### Search for the biaxial strain in the (001) plane that gives Ge3SnTe3Se (Cm) the wanted strain normal to the plane

The aim is to find the biaxial strain in the (001) plane at which Ge3SnTe3Se (Cm) has a strain normal to the plane of 1.60 % (within 0.20 %), using PBE calculations carried out with GPAW. At -2, -1, +1 and +2 %, and at no other setting, runs could be performed.

At -1 %, the initial value is 0.73 %. The value obtained so far is too low. Since a crystal that is stretched in a plane usually gets thinner across it, the next run uses -2 %, which gives 1.67 %.

With this value inside the tolerance, the search is complete. Between the runs, interpolation gives about -1.93 % as the setting for exactly 1.60 %.